Which biaxial strain in the (001) plane gives HfSnPb2O6 (P4mm) a minimum direct gap of 2.500 eV, within 0.010 eV? Runs with PBEsol in Quantum ESPRESSO 7.5 are used to find it. Runs are available only at -1, -0.5, 0, +0.5 and +1 %.

The search starts at 0 %. The result is 2.606 eV.

The value is above the target. The direction is not yet known. A second run at -1 % gives 2.730 eV.

From a straight line through the last two runs, the target lies at about +0.85 %. At +1 %, the nearest setting, the result is 2.498 eV.

The search finished after three runs. The last result is within the tolerance.